Finding the share of Hf replaced by V that gives HfC (rock salt) a chosen lattice parameter a

For HfC (rock salt), we look for the share of Hf replaced by V at which the lattice parameter a equals 3.0453 Å within 0.0200 Å. Each run uses PBEsol in GPAW. The setting must come from the list 0, 33.3, 66.7 and 100 %, as these are the only values at which a run is possible.

We start the search at 33.3 %, which gives 3.1596 Å. The value exceeds the target, and one point alone gives no direction. We therefore run at 100 % and find 2.9200 Å. A straight line through the two latest runs meets the target near 65 %. The closest setting on offer is 66.7 %. It returns 3.0407 Å. This lies within the tolerance, and the search ends after three runs.